The question is which of 15 crystals of space group Pmc2_1 that contain oxygen has a band gap of 1.44 eV, within 0.10 eV. The band gap is calculated for one candidate at a time with PBEsol in VASP 6.6.1.

The formation energy of each candidate, known from earlier calculations, is listed in the table below.

| candidate | formation energy (eV/atom) |
|---|---|
| Zn2AgBiO4 | -0.892 |
| AlCoNO | -1.121 |
| InAgSnO4 | -1.218 |
| HgSnH2O4 | -1.132 |
| MgSnO2 | -1.964 |
| SrTaNO2 | -2.522 |
| Mg3NiSi2O8 | -2.577 |
| BaSc2HfO6 | -3.405 |
| InHgSnO4 | -1.201 |
| TiSiO4 | -2.954 |
| SrSc2TiO6 | -3.247 |
| MgCoO2 | -1.631 |
| Mn2SO3 | -1.342 |
| InCuSnO4 | -1.231 |
| MgCuO2 | -1.517 |

Earlier results for crystals of space group Pmc2_1 that contain oxygen show that those with a higher formation energy mostly have a smaller band gap. This was used to guide the choice of candidates.

MgCuO2 is calculated first, and its band gap comes out as 0.00 eV. The value lies below the target, and a candidate with a lower formation energy is taken: SrTaNO2 (-2.522 eV/atom), which gives 1.09 eV. Following a straight line through the last two results, a formation energy of about -2.845 eV/atom should fit. TiSiO4, with -2.954 eV/atom, is the nearest remaining and gives 3.73 eV. Fitting a straight line to the last two results gives a formation energy of about -2.579 eV/atom. So Mg3NiSi2O8 is next, at -2.577 eV/atom. Its result is 1.41 eV. With this, the sought crystal is found, and no further candidates were calculated.